We search 10 crystals of space group P4_2/mnm for one with a minimum direct gap of 3.490 eV. A deviation of up to 0.200 eV is accepted. Each candidate is calculated in turn with HSE06@PBE in GPAW 26.7.0. The geometries come from an earlier relaxation with r2SCAN, a separate method.

The mean atomic mass of all candidates is already available. It is listed below.

| candidate | mean atomic mass (u) |
|---|---|
| Tl3Ru | 178.6 |
| BeSe | 44.0 |
| ZnS | 48.7 |
| In3Ru | 111.4 |
| MgO | 20.2 |
| BeO | 12.5 |
| ZnO | 40.7 |
| K2Zn6O7 | 38.8 |
| Ga3Ru | 77.6 |
| CdO | 64.2 |

Earlier results for crystals of space group P4_2/mnm show a pattern. Those with a higher mean atomic mass mostly have a smaller minimum direct gap. This guides our choice among them.

The search begins with MgO, which gives 5.120 eV. This is above the target. A higher mean atomic mass should help. ZnS has a mean atomic mass of 48.7 u, and its result is 3.449 eV. This crystal meets the target within the tolerance. No further candidates are needed.